Using VASP with PBE, candidates from 14 crystals of space group P6_3/mmc are calculated one by one until one has a volume per atom of 5.640 Å³ within 0.500 Å³.

Known values of mean atomic mass for the candidates are as follows.

```
candidate   mean atomic mass (u)
InNi2                         77
Ir2N                         133
ScMnB2                        30
ErNi9P5                       57
C                             12
Ti3V3Sn5                      81
Sc2GaFe3                      55
Tm2MnSi3                      80
Tm2Co3Sn                     106
BaReH9                        30
Hf2Ti2AlN3                    65
LaInNi5                       78
MgCd3                         90
BaZrSe3                       93
```

Earlier results for crystals of space group P6_3/mmc show that those with a higher mean atomic mass mostly have a larger volume per atom. This guides the choice. A first calculation, for MgCd3, returns 21.892 Å³. That is too high, so a crystal with a lower mean atomic mass is next: C, whose mean atomic mass is 12 u. It gives 5.709 Å³. This is the crystal that was looked for. It meets 5.640 Å³, and the search needed two runs.